Calculations with PET-OMat-S in UPET are used to identify which of 10 point defects in crystals that contain nitrogen has a substitution energy of −1.43 eV, to within 0.20 eV. They are done one candidate at a time. The change in volume per atom of each candidate is known from earlier calculations and is listed in the following table.

| candidate | crystal structure | defect | change in volume (%) |
|---|---|---|---|
| GaAl3N4 | P3m1 | Zn-doped, cell of 32 atoms | 0.624 |
| AlGaInN3 | Cm | Si-doped, cell of 36 atoms | −2.957 |
| Al3Ga2In3N8 | P3m1 | Cd-doped, cell of 48 atoms | 1.534 |
| InN | wurtzite | Hf-doped, cell of 36 atoms | −0.143 |
| Mg3WN4 | Pmn2_1 | Ta-doped, cell of 32 atoms | 0.609 |
| Mg3BN3 | P6_3/mmc | Se-doped, cell of 56 atoms | 3.407 |
| Mg2SiSnN4 | I-4 | Bi-doped, cell of 32 atoms | 3.537 |
| Ge3N4 | Fd-3m | Al-doped, cell of 28 atoms | 0.147 |
| ZrHfN2 | P4/mmm | B-doped, cell of 32 atoms | 1.275 |
| YSc2In2N5 | R-3m | Pb-doped, cell of 30 atoms | 1.785 |

Among point defects in crystals that contain nitrogen, a larger change in volume per atom has mostly been found together with a higher substitution energy in earlier results. The search makes use of this. The search opens with Pb-doped YSc2In2N5. Its substitution energy is 2.20 eV. This is too high, so a crystal with a smaller change in volume per atom is chosen next: Al-doped Ge3N4, with a change in volume per atom of 0.147 %. It gives −1.45 eV. This agrees with the target of −1.43 eV within the tolerance, which identifies the crystal sought after two runs.